Biaxial strain in its plane and the mean nearest-neighbour distance of ZrSnTe4 (single layer)

For ZrSnTe4 (single layer), we look for the biaxial strain in its plane at which the mean nearest-neighbour distance equals 2.9377 Å within a tolerance of 0.0010 Å. The answer is found by running PBE calculations in GPAW at several settings. Calculations in this data set can be run only at 0, +1, +2 and +3 %, and no intermediate settings are available.

A first calculation at 0 % returns 2.9229 Å. The result up to here was too low. Given that stretching a crystal usually moves its atoms apart, the appropriate next setting was +2 %, and it gave 2.9374 Å. As this lies within the tolerance of the target, the search ended at this point.